## The mean nearest-neighbour distance of Ga4Tl4Se7S (Pm) as a function of biaxial strain in the (001) plane

We look for the biaxial strain in the (001) plane at which the mean nearest-neighbour distance of Ga4Tl4Se7S (Pm) reaches 2.5544 Å, within 0.0010 Å, using vdW-DF-C09 in SIESTA. Any run has to use one of 0, +1, +2 and +3 %.

The first run, at 0 %, gives 2.5459 Å.

So far the result is too low. Given that stretching a crystal usually moves its atoms apart, +1 % is the natural next step, and it gives 2.5537 Å.

This lies within the tolerance of the target, so the search ends after two runs.